Finding the pressure that gives Ga2TeSe (P-6m2) a chosen change in volume per atom

This page records a search for the pressure at which the change in volume per atom of Ga2TeSe (P-6m2) comes to −5.70 %, with a tolerance of 0.30 %. All runs use PBE+D3(BJ) in the unnamed plane-wave code. We can run calculations at 1, 2, 3 and 4 GPa and at no other settings.

The search begins with a run at 1 GPa, giving −3.24 %. With the first run at the end of the available range and its result too high, the search can only move one way. Next is 2 GPa, which gives −5.73 %. The result lies within the tolerance, which ends the search after two runs.